Problem: find the pressure for which the density of MgAlInO4 (R3m) is 4.99 g/cm³, within 0.01 g/cm³. Method: calculations with PBEsol, carried out in VASP. Only the settings 0, 2, 4 and 6 GPa are available for the runs, so the answer has to be one of these.

The first run, at 0 GPa, gives 4.87 g/cm³. It is known that pressure raises the density. Since the value so far is too low, this points the search toward 2 GPa, and that setting gives 4.93 g/cm³.

From a straight line through the two latest points, the target should be near 4.0 GPa. At 4 GPa, the nearest possible setting, we get 4.99 g/cm³. Since this value lies within the tolerance, no further run is needed.